Problem: find the biaxial strain in the (10-10) plane at which the mean nearest-neighbour distance of Ti2AlC (P6_3/mmc) reaches 2.326 Å within 0.001 Å. The mean nearest-neighbour distance is calculated with optPBE-vdW in VASP. Calculations are available only at the following settings: 0, +1.5, +3 and +4.5 %.

At 0 % the calculation yields 2.311 Å.

The current result is too low, and stretching a crystal usually moves its atoms apart. The search therefore moves to +1.5 %. Result: 2.319 Å.

The linear estimate based on the last two runs is +2.8 %. At +3 %, the nearest setting available, the result is 2.326 Å.

With this result the target of 2.326 Å is reached within the tolerance, and the search stops.